How the pressure controls the lattice parameter a of ZnSiN2 (P-6m2)

We want to know the pressure for which the lattice parameter a of ZnSiN2 (P-6m2) comes to 3.137 Å within 0.002 Å. Calculations with PBE+D4, carried out in VASP 6.6.1, will tell us. You are limited to the settings 0, 3, 6 and 12 GPa, and no runs can be made at values in between.

We begin with a run at 12 GPa, which gives 3.089 Å. Since the value is too low and pressure usually shortens the lattice parameters, there is no need to test settings on the other side. The next run, at 6 GPa, produces 3.110 Å.

The linear estimate based on the last two runs is about -1.7 GPa. Since 0 GPa is the nearest setting we have, we run there and find 3.136 Å. This meets the target of 3.137 Å within the tolerance, and the search is complete.

Here are all the runs from this section, listed in the order they were carried out.

| pressure (GPa) | a (Å) |
|---|---|
| 12 | 3.089 |
| 6 | 3.110 |
| 0 | 3.136 |